The task is to find, among 13 crystals of space group Fm-3m, one with a mean nearest-neighbour distance of 1.72 Å, give or take 0.03 Å. Each candidate is calculated in turn with BLYP in SIESTA 5.4.2.

Before any calculation, the mean atomic mass of every candidate is at hand:

```
candidate  mean atomic mass (u)
Ba2LaNbO6                 60.25
Ba2ZrSnO6                 58.06
Li3Ag                     32.17
K2SiF6                    24.47
Cs2NaCrF6                 45.48
Rb3ScCl6                  51.41
Cs3ScCl6                  65.64
Ba2LuNbO6                 63.85
Rb2NaFeF6                 36.38
K2NaCrF6                  26.72
Ba2YNbO6                  55.25
K3ScCl6                   37.50
Mg2FeH6                   12.28
```

Earlier results for crystals of space group Fm-3m show a pattern. Those with a higher mean atomic mass mostly have a larger mean nearest-neighbour distance. That helps steer the search.

1. Starting with Ba2LuNbO6, we get 2.25 Å.
2. This is above the target. A candidate with a lower mean atomic mass should help, and Rb2NaFeF6 has one, at 36.38 u. Its result is 2.24 Å.
3. That is too high, so the next candidate should have a lower mean atomic mass. The choice is K2SiF6, whose mean atomic mass is 24.47 u. It gives 2.00 Å.
4. The result is too high. The next pick is Mg2FeH6, with a lower mean atomic mass of 12.28 u. It returns 1.72 Å.

That makes this crystal the answer. It took four runs to find it.